How the biaxial strain in the (001) plane sets the mean nearest-neighbour distance of Ba2TiTaO6 (P4/mmm)

The task: find the biaxial strain in the (001) plane at which Ba2TiTaO6 (P4/mmm) has a mean nearest-neighbour distance of 2.186 Å, give or take 0.001 Å. Calculations with MACE-MPA-0, run in MACE, will answer it. For this question, the allowed settings are -0.5, 0, +0.5 and +1 %. A run at any other setting is not possible.

The first calculation, at +0.5 %, gives 2.190 Å. So far the value is too high. Since stretching a crystal usually moves its atoms apart, the next setting should lie on the side this points to, so we try -0.5 %. It gives 2.182 Å. Next, we draw a straight line through the last two points. It meets the target near 0.00 %, so we run at 0 %, the closest setting, and get 2.186 Å. We are now within the tolerance, which ends the search after three runs.